The aim here is to find the biaxial strain in the (001) plane at which Na3IO (Pm-3m) has a static permittivity of 8.56, to within 0.05. The runs were done with PBE in VASP 6.6.1. Calculations are available only at the following settings: -2.4, -1.2, 0, +1.2 and +2.4 %.

The search begins at +2.4 %, which gives 9.03.

The first run sat at one end of the available settings and its value came out too high. That leaves only the settings on one side, so the next run uses +1.2 %, which gives 8.59.

The search is finished: the result lies within the tolerance, reached in two runs.